At which biaxial strain in the (001) plane does the volume per atom of SiO2 (rutile) reach 7.470 Å³, within 0.020 Å³? This was determined with PET-OMAD-S calculations in UPET. At -3.6, -2.4, -1.2 and 0 %, and at no other setting, runs could be performed.

The search begins at 0 %, where the result is 7.864 Å³. It is known that stretching a crystal usually gives it more volume. With the current value too high, -2.4 % is chosen next and yields 7.591 Å³. From a straight line through the two most recent results, the target should be met at roughly -3.5 %. At -3.6 %, the nearest available setting, the result is 7.459 Å³. That is close enough to 7.470 Å³, and the search concludes after three runs.